## Selecting a crystal by ionisation energy among films with (11-20) faces that contain sulfur

Here, 10 films with (11-20) faces that contain sulfur are candidates, and the task is to find one whose ionisation energy is 5.264 eV, within 0.080 eV. Ionisation energy is calculated for each in turn with HSE06@PBE in GPAW. r2SCAN was used beforehand to relax the crystal structures. For the candidates, earlier calculations provide the band gap listed here.

| candidate | crystal structure | film | band gap (eV) |
|---|---|---|---|
| CsLuS2(11-20) | R-3m | 5.9 Å | 2.83 |
| MgZnSeS(11-20) | P3m1 | 10.0 Å | 3.49 |
| GeSnSeS(11-20) | R3m | 4.0 Å | 1.69 |
| Mg3HgSe2S2(11-20) | P3m1 | 8.3 Å | 2.95 |
| CdHgS2(11-20) | R3m | 4.1 Å | 2.48 |
| ZnHgS2(11-20) | R3m | 4.0 Å | 2.87 |
| Ca3SeS2(11-20) | P-6m2 | 10.0 Å | 2.96 |
| KBiS2(11-20) | R-3m | 6.2 Å | 1.37 |
| NaS(11-20) | P6_3/mmc | 11.2 Å | 2.29 |
| NaYS2(11-20) | R-3m | 7.9 Å | 3.58 |

In earlier results for films with (11-20) faces that contain sulfur, crystals with a larger band gap mostly show a higher ionisation energy, and the candidates are chosen accordingly.

The search begins with CdHgS2(11-20), which gives 6.371 eV. Too high. Next comes GeSnSeS(11-20), whose band gap is smaller at 1.69 eV, and it gives 5.229 eV. This is within the tolerance of the target, so this crystal is the one sought.